This search goes through 12 crystals that contain zinc looking for a band gap of 3.7 eV (tolerance 0.1 eV). Each candidate is calculated on its own, using revPBE in FLEUR MaX-R8.1. Before these calculations, all structures had been relaxed with PBE. For guidance, the mean atomic mass of each candidate, already known:

```
candidate           mean atomic mass (u)
CdZnS2 (P3m1)                         60
ZnSe (zinc blende)                    72
ZnF2 (rutile)                         34
Zn4Te3O (P-43m)                       83
BaZnPF (P4/nmm)                       63
ZnCuO2 (P-6m2)                        40
MgZn3Se2S2 (P3m1)                     55
ZnPbSeS (P3m1)                        96
Y2ZnO4 (R3m)                          44
ZnS (zinc blende)                     49
Mg6ZnCdO8 (C2/m)                      28
Ti4ZnPbC2 (P-6m2)                     61
```

Among crystals that contain zinc, a higher mean atomic mass mostly goes with a smaller band gap in earlier results. We use that to guide the choice.

1. First candidate: ZnSe, with a band gap of 1.3 eV.
2. Below target. Next is ZnF2, with a lower mean atomic mass (34 u). Result: 3.7 eV.

This is the crystal we were looking for, found after two runs.